The aim is to find the pressure at which the mean nearest-neighbour distance of GeSb2Te4 (I-4m2) reaches 3.001 Å, within 0.002 Å. Calculations with MACE-MPA-0 in MACE 0.3.16 answer this. Only the settings 0, 0.5, 1 and 2 GPa were available for the runs.

Run one is at 1 GPa, with a result of 2.982 Å.

The result so far is too low. It is known that pressure usually brings the atoms closer together. The next run therefore uses 0 GPa. It gives 3.001 Å. This value meets the target of 3.001 Å within the tolerance. The search is complete.